## Screening of crystals that contain barium for a target lattice thermal conductivity at 300 K

Among 10 crystals that contain barium, which one reaches a lattice thermal conductivity at 300 K of 2.54 W/(m K) within 0.20 W/(m K)? PET-MAD-S 1.6 calculations in UPET test one candidate at a time. Each candidate's Debye temperature, as found in earlier calculations, appears in the table below.

```
candidate	structure	elastic Debye temperature (K)
BaLiBi	P-6m2	186.0
BaCd2As2	P-3m1	231.5
Ba2ZrTiO6	Fm-3m	566.8
Ba3TiSn2O9	P-3m1	547.0
Ba3SeS2	P-3m1	247.0
BaCa2Sb2	P-3m1	214.7
Ba2AuClO2	R-3m	172.0
Ba3ZrSn2O9	P-3m1	525.9
BaCl2	fluorite	196.4
Ba3HfSn2O9	P-3m1	504.7
```

For crystals that contain barium, earlier results link a higher Debye temperature to a higher lattice thermal conductivity at 300 K in most cases. The choice of the next candidate follows this trend.

The calculation for Ba3SeS2 comes first and yields 4.35 W/(m K). The result is too high. A crystal with a lower Debye temperature follows, Ba2AuClO2 at 172.0 K, and gives 2.61 W/(m K). Its result meets the target of 2.54 W/(m K) within the tolerance, and the search among the crystals ends.